We search 9 crystals of space group P6_3/mmc for a volume per atom of 14.1 Å³, within 0.4 Å³, calculating one candidate at a time with PBE+U in VASP.

The table below gives the mean atomic mass of each candidate, which is already known.

| candidate | mean atomic mass (u) |
|---|---|
| Sr3VIr2O9 | 56.1 |
| Ba3NiP2O9 | 45.1 |
| Sr3Mn2MoO9 | 40.8 |
| Ba3CrRh2O9 | 54.3 |
| AlInNi2O5 | 37.7 |
| Eu2Al3Ir | 96.2 |
| EuZn3Si3 | 61.8 |
| Cs3MnZn2F9 | 50.4 |
| Cs3Fe2CoF9 | 49.4 |

For crystals of space group P6_3/mmc, earlier results indicate that the mean atomic mass and the volume per atom mostly rise together, with a higher mean atomic mass going with a larger volume per atom. We let this guide the search.

Cs3Fe2CoF9 is calculated first, and its volume per atom is 16.8 Å³. The value is too high. A lower mean atomic mass should help, so we take AlInNi2O5, whose mean atomic mass is 37.7 u, and obtain 11.5 Å³. On a straight line through the last two points, the target corresponds to a mean atomic mass of about 43.4 u. We therefore take Ba3NiP2O9, whose mean atomic mass of 45.1 u is the closest left, and obtain 12.3 Å³. After three runs, the search stops without finding the crystal it was meant to find. The rule behind the search and the values obtained so far place the wanted mean atomic mass between 45.1 u and 49.4 u, but no remaining candidate has a mean atomic mass in that range. Of the crystals computed, Ba3NiP2O9 came closest, with 12.3 Å³.